You wanted to know at which pressure Ta2N (P-31m) has a density of 15.95 g/cm³, to within 0.02 g/cm³. I ran PBEsol in the unnamed plane-wave code at several settings to find out. Keep in mind that the calculations can only be done at -2, -1, 0, 0.3, 0.7, 1.5, 3, 5, 7.5 and 10 GPa.

Starting at 5 GPa, the calculation gave 16.14 g/cm³. With the current value too high, and given that pressure raises the density, the sensible next step was 0.3 GPa. It produced 15.90 g/cm³. From a linear estimate through the last two runs, the target should be at about 1.28 GPa. At 1.5 GPa, the nearest available setting, the result was 15.96 g/cm³. This lands close enough to the target of 15.95 g/cm³, and the search ended after three runs.

The table that follows lists the same runs again, in the order in which they were made.

| pressure (GPa) | density (g/cm³) |
|---|---|
| 5 | 16.14 |
| 0.3 | 15.90 |
| 1.5 | 15.96 |